## Searching crystals that contain chlorine for a crystal with the effective electron mass I need

The search covers 12 crystals that contain chlorine, looking for an effective electron mass of 0.33 mₑ within 0.01 mₑ, and each candidate is calculated individually with LDA in SIESTA. These calculations start from structures that had already been relaxed with r2SCAN.

For each candidate, the band gap is known from previous calculations and is shown below.

<table>
<tr><th>candidate</th><th>structure</th><th>band gap (eV)</th></tr>
<tr><td>Cs3TlSn2Cl12</td><td>P-4m2</td><td>2.35</td></tr>
<tr><td>Cs2SnCl6</td><td>Fm-3m</td><td>2.42</td></tr>
<tr><td>Ga4Cl7</td><td>R-3m</td><td>2.83</td></tr>
<tr><td>CsRbAgSbCl6</td><td>F-43m</td><td>1.17</td></tr>
<tr><td>K3PCl6</td><td>Fm-3m</td><td>2.86</td></tr>
<tr><td>Tl2SnCl6</td><td>Fm-3m</td><td>2.14</td></tr>
<tr><td>CsRbAgAsCl6</td><td>F-43m</td><td>1.06</td></tr>
<tr><td>K3SbCl6</td><td>Fm-3m</td><td>3.21</td></tr>
<tr><td>MgHCl</td><td>P6_3/mmc</td><td>2.65</td></tr>
<tr><td>CsRbAgBiCl6</td><td>F-43m</td><td>1.63</td></tr>
<tr><td>CsTl3Sn2Cl12</td><td>P-4m2</td><td>2.20</td></tr>
<tr><td>CsTlSnCl6</td><td>F-43m</td><td>2.29</td></tr>
</table>

For crystals that contain chlorine, earlier results show that the effective electron mass is mostly larger where the band gap is larger, so the search follows that trend.

Cs2SnCl6 was calculated first and gives an effective electron mass of 0.56 mₑ. Being too high, this calls for a candidate with a band gap that is smaller. CsRbAgSbCl6, at 1.17 eV, gives 0.34 mₑ. That matches the target of 0.33 mₑ, and the search ends after two runs.